**Looking through crystals of space group Cm for the right mean nearest-neighbour distance**

Among 13 crystals of space group Cm, I looked for one with a mean nearest-neighbour distance of 2.5748 Å, within 0.0300 Å, calculating one at a time with MACE-MPA-0 in MACE.

Here are the known values of the mean atomic mass for all the candidates.

```
candidate       mean atomic mass (u)
Sn2Pb3Se4S                     120.7
Al2Ga3InSb4As2                  84.6
Mg2ZnCdS4                       44.3
HfTiV2O8                        38.0
InCoAgSe3                       86.4
AlGa4Sb2As3                     77.4
SiC                             20.0
Al4GaBN6                        22.7
Ni5Pd3B4                        54.7
Ni3Au2Sb2                      116.2
TiCrCN                          31.5
ZnAlGa3CdO8                     38.7
LuY3O6                          53.8
```

For crystals of space group Cm, previous results suggest that the mean atomic mass and the mean nearest-neighbour distance mostly rise together. Candidates with a higher mean atomic mass should therefore have a larger mean nearest-neighbour distance, and I chose on that basis. Starting with Al4GaBN6, I got a mean nearest-neighbour distance of 1.7962 Å. With the result too low, InCoAgSe3 came next because of its higher mean atomic mass (86.4 u). It gave 2.4577 Å. Too low, so I picked Ni3Au2Sb2, whose mean atomic mass of 116.2 u is higher. Its result was 2.5864 Å. Since this is within the tolerance, this crystal is the answer, found after three runs.